# Screening crystals that contain scandium by maximum zone-centre phonon frequency without LO shift

Goal: among 11 crystals that contain scandium, one with a maximum zone-centre phonon frequency without LO shift of 188 cm⁻¹, within 20 cm⁻¹. The maximum zone-centre phonon frequency without LO shift is calculated per candidate with MACE-MPA-0 in MACE 0.3.16. Known values of the bulk modulus from earlier calculations are given for all candidates in the table below.

```
candidate	bulk modulus (GPa)
Sc3Mn3Sn2 (P-6m2)	48
Sc2Ga2SiO8 (C2/m)	148
Sc2PBr3 (P4/mmm)	52
Sc2Ti2O7 (Fd-3m)	192
Sc3AlGaN5 (R3m)	212
ScNbIr6B (F-43m)	299
Sc3AlO6 (R-3)	179
Ba2Sc4ZrNbO12 (Pm)	145
ScIn2BiO6 (P-3m1)	139
Sc3GaO (Pm-3m)	105
ScSe (rock salt)	72
```

Earlier results for crystals that contain scandium show that those with a higher bulk modulus mostly have a higher maximum zone-centre phonon frequency without LO shift. This guides the choice of the next candidate.

The first candidate is Sc2Ti2O7. Its maximum zone-centre phonon frequency without LO shift comes out as 795 cm⁻¹. The result exceeds the target. We pick a crystal with a lower bulk modulus, Sc2PBr3 at 52 GPa, and obtain 210 cm⁻¹. The value is too high. Sc3Mn3Sn2, with a lower bulk modulus of 48 GPa, comes next and gives 197 cm⁻¹. With this result the target of 188 cm⁻¹ is met, and the search among the crystals is complete.